The question is which of 11 crystals that contain strontium has a density of 2.7 g/cm³, within 0.1 g/cm³. The density is calculated for one candidate at a time with PBE in VASP. The known values of mean atomic mass for all candidates are given in the following table.

| candidate | mean atomic mass (u) |
|---|---|
| RbSrSi2 (P4/mmm) | 57 |
| Sr6Ir (Fm-3m) | 103 |
| SrAl2Te3 (P6/mmm) | 87 |
| Sr3HfNb (Pm-3m) | 107 |
| Sr2Ga (rutile) | 82 |
| BaSr2O2 (Fmmm) | 69 |
| Sr3InN3 (P6_3/m) | 60 |
| SrIr3 (Cu3Au type) | 166 |
| Sr2Ca (P4/mmm) | 72 |
| SrI3 (Cu3Au type) | 117 |
| BaSr2O2 (P-3m1) | 69 |

Since earlier results for crystals that contain strontium show that a higher density is mostly found together with a higher mean atomic mass, the candidates were chosen accordingly. A first calculation for Sr6Ir yields 4.0 g/cm³. The value is too high. A candidate with a lower mean atomic mass, SrAl2Te3 at 87 u, was calculated next and yields 4.7 g/cm³. With SrAl2Te3, the value moved away from the target, which the rule of thumb did not predict. Mean atomic mass therefore does not account for everything, and more candidates are tried. To bring the result down, BaSr2O2 (Fmmm) was tried, having a lower mean atomic mass of 69 u. It gives 3.0 g/cm³. This is too high, so a crystal with a lower mean atomic mass is taken next: Sr3InN3, with a mean atomic mass of 60 u. It gives 4.8 g/cm³. Against expectation from mean atomic mass, the result for Sr3InN3 is further off. Thus mean atomic mass is not all that counts, and the search proceeds. To bring the result down, RbSrSi2 was tried, having a lower mean atomic mass of 57 u. It gives 2.7 g/cm³. With the target of 2.7 g/cm³ matched within tolerance, the search ends at this crystal after five runs.